This record addresses the following question: which of 14 crystals that contain titanium has an elastic constant C33 of 630.2 GPa, within 20.0 GPa? The elastic constant C33 is calculated for one candidate at a time with r2SCAN in the unnamed code.

The table below lists, for each candidate, the formation energy obtained in earlier calculations.

| candidate | structure | formation energy (eV/atom) |
|---|---|---|
| Ti2Mo2CN | I-4m2 | −0.6599 |
| TiTaC2 | P4/mmm | −0.9606 |
| TiTaCN | P4/mmm | −1.2217 |
| TiNb3C2N2 | P-6m2 | −1.0776 |
| Ti2MoN3 | I4/mmm | −1.3618 |
| HfTi2C3 | I4/mmm | −1.0232 |
| HfTi3Al2C2 | P3m1 | −0.7957 |
| ZrHfTi2N4 | P4mm | −1.8893 |
| Ti2Ni3S2 | R-3m | −0.5070 |
| TiNiO3 | R-3 | −2.4789 |
| ZrTiC2 | P-3m1 | −0.9881 |
| Ti3AlN4 | R-3m | −1.7751 |
| Ti2AlCu | P4/mmm | −0.2501 |
| ZrTiC2 | I4_1/amd | −0.9681 |

For crystals that contain titanium, earlier results indicate that formation energy and elastic constant C33 mostly move in opposite directions. Candidates with a higher formation energy are therefore expected to have a lower elastic constant C33. Calculated first, HfTi2C3 has an elastic constant C33 of 523.0 GPa. Too low, so the search moves to a lower formation energy. Ti2MoN3, with −1.3618 eV/atom, gives 639.0 GPa. The search therefore ends with this crystal, having required two runs in total.